The task is to find, among 9 crystals of four elements, one with an electronic permittivity of 3.652 within 0.100. The electronic permittivity is calculated with PBE in VASP, candidate by candidate. The table lists the band gap of each candidate as obtained in earlier calculations.

```json
[
  {"candidate": "SrTi2PbO6 (I4mm)", "band gap (eV)": 2.07},
  {"candidate": "In2SiGeO7 (Cm)", "band gap (eV)": 2.24},
  {"candidate": "NbAlSi2O8 (I-4m2)", "band gap (eV)": 3.09},
  {"candidate": "Sr2ScTaO6 (Pmm2)", "band gap (eV)": 1.58},
  {"candidate": "RbMgScN2 (P-4m2)", "band gap (eV)": 1.29},
  {"candidate": "MgPb2SeS2 (Immm)", "band gap (eV)": 0.56},
  {"candidate": "CsLiTeO4 (I-4)", "band gap (eV)": 2.85},
  {"candidate": "MgZnGa4O8 (F-43m)", "band gap (eV)": 2.63},
  {"candidate": "Cs2Na2TeS (P4mm)", "band gap (eV)": 2.04}
]
```

In earlier results for crystals of four elements, the electronic permittivity is mostly lower where the band gap is larger. This is used to pick candidates.

The first calculation, for Sr2ScTaO6, gives 4.736. This is too high, so next is a crystal with a larger band gap: Cs2Na2TeS, with 2.04 eV. It gives 4.140. A straight line through the last two results meets the target at a band gap of about 2.42 eV, so we calculate In2SiGeO7, the nearest remaining at 2.24 eV, and get 3.700. This is the crystal that was looked for, and the search ends.